Search among 11 crystals of space group Cm for a minimum optical phonon frequency of 48.5 cm⁻¹, within 2.0 cm⁻¹. Each candidate is calculated separately with PBEsol, using VASP 6.6.1. Earlier calculations give the volume per atom for each candidate, as listed below.

```
candidate    volume per atom (Å³)
BiSbTe2S                    29.92
MgZn3Se4                    23.35
Rb2IBrO6                    17.77
Al4As2PN                    18.51
AlGaInSb3                   30.72
AlGa3Sb2As2                 25.70
BeCu2SiSeS3                 17.01
LuGaO3                      16.29
Zn3CdTe4                    29.42
La2SiGeO7                   15.19
Mg4TeSe3                    27.83
```

Among crystals of space group Cm, a larger volume per atom has mostly gone with a lower minimum optical phonon frequency in earlier results. The search uses this as a guide.

The first candidate is LuGaO3. Its minimum optical phonon frequency comes out at 86.4 cm⁻¹. The last result is too high, so the next candidate has a larger volume per atom: AlGa3Sb2As2, with 25.70 Å³. It gives 46.8 cm⁻¹. The tolerance is met, and the search ends with this crystal.